Looking through sheets that contain selenium for a given electron affinity

Our task is to find, among 12 sheets that contain selenium, a crystal with an electron affinity of 5.107 eV, within 0.080 eV. Each candidate gets its own r2SCAN calculation in GPAW. Before these calculations, we relax the crystal structures with a different method, PBE+D3(BJ).

Earlier calculations already give the band gap of each candidate, so we list them here.

| candidate | form | band gap (eV) |
|---|---|---|
| HfSnSe4 | single layer | 0.90 |
| HfSn3Se8 | single layer | 0.33 |
| MoSeS | 2 layers | 0.95 |
| GaSe | parallel, Se over Ga | 1.99 |
| HfSe2 | 5 layers | 0.69 |
| Bi2Te2Se | turned 180°, Te over Te | 0.98 |
| Hf3Te2SeS3 | 2 layers | 0.29 |
| PtSe2 | parallel, Se over Pt | 0.79 |
| ZrSe2 | 4 layers | 0.52 |
| PtSnSe2S2 | single layer | 1.44 |
| GeSnSe4 | 2 layers | 0.36 |
| MoSe2 | 2 layers | 1.22 |

Earlier results for sheets that contain selenium show that those with a larger band gap mostly have a smaller electron affinity. We use that to pick which candidate to try.

We begin with MoSe2 and get 4.038 eV.

That is too low, so we pick a crystal with a smaller band gap: ZrSe2, at 0.52 eV, which gives 5.311 eV.

A straight line through the last two results aims at a band gap near 0.63 eV. So we run HfSe2, whose band gap of 0.69 eV is the closest left, and get 5.095 eV.

This crystal meets 5.107 eV, and we need to look no further.